## Looking among single layers for one with the wanted ionisation energy

We want to find, among 10 single layers, one with an ionisation energy of 8.59 eV, give or take 0.09 eV. I calculate the ionisation energy with r2SCAN in VASP 6.6.1 for one candidate after the other. The relaxation of the structures was done separately, with PBE+D3(BJ), before these calculations. For reference, these are the band gaps of the candidates, known from earlier calculations:

```
candidate  band gap (eV)
MgCl2                7.0
PtTe2                0.8
Y2Se3                2.4
VClO                 0.2
SnS2                 1.9
MgGeBr6              1.9
TiSn2Se6             0.0
HfSe2                0.8
InAgI4               1.0
HfIN                 1.2
```

Earlier results for single layers show that those with a larger band gap mostly have a higher ionisation energy, so I used that to guide the choice. The first calculation, for SnS2, gave 7.06 eV. The value is too low, so the next choice was Y2Se3, whose band gap is larger at 2.4 eV. It came out at 7.07 eV. Since the result is below the target, I moved to a larger band gap and took MgCl2 (7.0 eV), which gave 8.63 eV. That matches the target of 8.59 eV within the tolerance, so this is the crystal I was looking for. It took three runs to find it.